# Choice of the biaxial strain in the (0001) plane for a wanted density in Al3AsPN (P3m1)

The density of Al3AsPN (P3m1) is to be brought to 3.07 g/cm³, within 0.01 g/cm³. The required biaxial strain in the (0001) plane is found by runs with r2SCAN, done in VASP. No settings other than -1, 0, +1 and +2 % can be used for the runs.

The first run is made at 0 %. It gives 3.16 g/cm³. The present value is too high. The side to search is set by a known relation: stretching a crystal usually lowers its density. Accordingly +2 % is used. It yields 3.07 g/cm³. This is within the tolerance, and the search ends.